Target density for SnO2 (rutile): a search over the share of Sn replaced by W

At which share of Sn replaced by W does the density of SnO2 (rutile) come to 7.119 g/cm³, within 0.100 g/cm³? I answered this with calculations using PBEsol in VASP. Only 0, 25, 75 and 100 % can be used as settings.

Starting at 0 %, I obtain 6.830 g/cm³. The value from the first run, taken at an end of the range, was too low. The settings left to try all lie on the same side of it. Of these, 25 % is next, with a result of 7.508 g/cm³. Since the target of 7.119 g/cm³ lies between the results of the adjacent settings 0 % and 25 %, and neither is within the tolerance, the search stops here without a match. I take 0 % as the closest setting (6.830 g/cm³). A linear estimate puts the target at about 11 %.